TiC (rock salt): finding the pressure that gives the wanted mean nearest-neighbour distance

Here we look for a pressure that brings the mean nearest-neighbour distance of TiC (rock salt) to 2.1301 Å. The tolerance is 0.0010 Å. The runs use GFN1-xTB in tblite. Pick from 0, 4, 8 and 12 GPa. Those are the only settings we can run.

The first run, at 0 GPa, gives 2.1399 Å. The last value was too high. Since pressure usually brings the atoms closer together, the right move is toward 4 GPa. The result there is 2.1298 Å. Good, that is within the tolerance. No more runs are needed.